A lattice parameter c of 5.0586 Å is wanted, within 0.0900 Å. The candidates are 12 crystals of the WC type. Each is calculated in turn, with rSCAN in GPAW 26.7.0.

The mean atomic mass of each candidate is available beforehand. It is shown here.

| candidate | mean atomic mass (u) |
|---|---|
| AlW | 105.41 |
| WN | 98.92 |
| NbN | 53.46 |
| TaP | 105.96 |
| GaP | 50.35 |
| TaAs | 127.94 |
| LuHf | 176.73 |
| TaAl | 103.97 |
| ZrHf | 134.86 |
| TaN | 97.48 |
| NbP | 61.94 |
| CuRu | 82.31 |

Among crystals of the WC type, a higher mean atomic mass has mostly been found together with a larger lattice parameter c. The choice of candidates is guided by this.

1. The first choice is NbN, with a result of 2.8657 Å.
2. Too low a value is found. Next comes ZrHf, whose mean atomic mass is higher, at 134.86 u. The result is 5.0953 Å.

This crystal meets the requirement. The search is finished after two runs.